Finding a crystal with a given density among crystals that contain magnesium

Among 10 crystals that contain magnesium, we look for a density of 5.366 g/cm³ within 0.100 g/cm³. Candidates are run one after another with PBE in Quantum ESPRESSO.

Below, every candidate appears with its known mean atomic mass.

| candidate | mean atomic mass (u) |
|---|---|
| KMgF3 (cubic perovskite) | 24.08 |
| LiMgN (half-Heusler) | 15.08 |
| Mg5ZnO6 (P2/m) | 23.57 |
| Mg6TeSe4S (P3m1) | 51.78 |
| CaMg2Sn2S5 (I4/mmm) | 48.64 |
| MgNi3Si (Pm-3m) | 45.69 |
| MgCd2AsP (P3m1) | 71.00 |
| Mg3Cd5O8 (Pm) | 47.68 |
| MgF2 (Imma) | 20.77 |
| SrMgH4 (P4/mmm) | 19.33 |

Among crystals that contain magnesium, a higher mean atomic mass has mostly gone with a higher density in earlier results, and the search uses this as a guide.

The first candidate is Mg6TeSe4S, with a density of 3.139 g/cm³.

Too low. Moving to a higher mean atomic mass, we try MgCd2AsP (71.00 u) and get 5.365 g/cm³.

The search is therefore over: this crystal meets 5.366 g/cm³.